Search over pressure for a chosen lattice parameter c of Mg2Cd2TeS3 (Pmmm)

At what pressure does the lattice parameter c of Mg2Cd2TeS3 (Pmmm) come to 7.5614 Å within 0.0100 Å? I determined this with PBEsol calculations in VASP 6.6.1. The available runs cover 0, 2, 4 and 8 GPa and nothing in between.

The run at 0 GPa comes out at 7.7823 Å. At this point the value was too high, and it is known that pressure usually shortens the lattice parameters. Following that, I tried 4 GPa, which gave 7.6614 Å. By a linear estimate from the last two runs, the target lies near 7.3 GPa. I run the closest available setting, 8 GPa, and get 7.5631 Å. That is within the tolerance, so I ended the search here after three runs.